We want to find the share of P replaced by As at which ZnSiP2 (I-42d) attains a transverse speed of sound of 3.182 km/s, to within 0.040 km/s. This is done with a series of calculations using PET-OMAD-S in UPET. The calculations, however, can only be carried out at 0, 25, 50, 75 and 100 %, and at no other settings.

The first run, at 100 %, gives 3.042 km/s.

The first run already used a setting at one end of the available range, and its value came out too low. Only settings on one side of it are therefore left to try, so the search moves on to 50 %, which gives 3.372 km/s.

A straight line through the last two runs reaches the target at about 79 %. The nearest available setting is 75 %, and there the result is 3.188 km/s.

This lies within the tolerance of the target, so the search ends here.